Biaxial strain in the (010) plane as a handle on the minimum direct gap of AlInO3 (Imma)

For AlInO3 (Imma), we want the biaxial strain in the (010) plane that gives a minimum direct gap of 3.441 eV within 0.020 eV. Calculations with HSE06@PBE in GPAW 26.7.0 settle this. Structure relaxation had been done separately, with PBE. The set of possible settings is limited to -2, -1, 0, +1 and +2 %.

The first run, at 0 %, gives 3.272 eV. The value is below the target. Since one run gives no direction, we try -1 % next, which gives 3.358 eV.

A straight line through the last two runs reaches the target at about -2.0 %. The nearest available setting is -2 %, which gives 3.432 eV. The result lies within the tolerance, and the search is done after three runs.